The minimum direct gap is to be 9.953 eV, within 0.200 eV, for one of 16 crystals that contain oxygen. Candidates are calculated singly with GLLB-SC, using GPAW 26.7.0. All structures were first relaxed using r2SCAN+D3(BJ). Known values of mean atomic mass for the candidates:

```
candidate	structure	mean atomic mass (u)
Hg2TeO3	Pma2	96
NbCl3O	P-42_1m	43
AgCNO	Cmcm	37
ZnSn5O6	Pmm2	63
AgCNO	P2_1/m	37
ScHO2	Cmc2_1	19
H2O	P4_2nm	6
CdMoTeO6	P-42_1m	48
H2SeO3	P1	21
CdH2O2	P-3m1	29
PbO	P4/nmm	112
BaO	P4/nmm	77
AgNO2	Imm2	38
SnO2	P6_3mc	50
PtO2	CdI2 type	76
As2O3	Fd-3m	40
```

We are guided by earlier results for crystals that contain oxygen: where the mean atomic mass is higher, the minimum direct gap is mostly smaller.

The first candidate is ScHO2. Its minimum direct gap comes out at 7.735 eV. The result is too low, so a crystal with a lower mean atomic mass comes next: H2O, with a mean atomic mass of 6 u. It gives 9.877 eV. We have found the crystal matching 9.953 eV, after two runs.